Our goal is a crystal with a formation energy of -1.17 eV/atom, within 0.10 eV/atom, chosen from 8 crystals that contain zirconium. The calculations use PBE in CP2K 2026.2, and we run them for one candidate at a time. The following table gives one value per candidate: its mean nearest-neighbour distance, as found in earlier calculations.

```
candidate    structure  mean nearest-neighbour distance (Å)
SrZrTiSnO6       F-43m                                 2.17
ZrHfNb2MoN5       Imm2                                 2.19
ZrWO5           Pmn2_1                                 1.90
CaZrCu2Sn2         R3m                                 2.71
ZrHfO4            Pmmn                                 2.07
ZrSi2O6           C222                                 1.67
Sr2ZrRuO6         C2/m                                 2.13
Zr3Ge2PbC2        Cmm2                                 2.30
```

Earlier calculations on crystals that contain zirconium show a trend that guides our choice: crystals of this kind with a larger mean nearest-neighbour distance mostly have a higher formation energy. First we take ZrWO5, for which the formation energy is -2.63 eV/atom. Since the value is too low, a crystal with a larger mean nearest-neighbour distance is chosen next. This is ZrHfNb2MoN5, with 2.19 Å, and it gives -1.22 eV/atom. That is within the tolerance, which means we have found the crystal we wanted.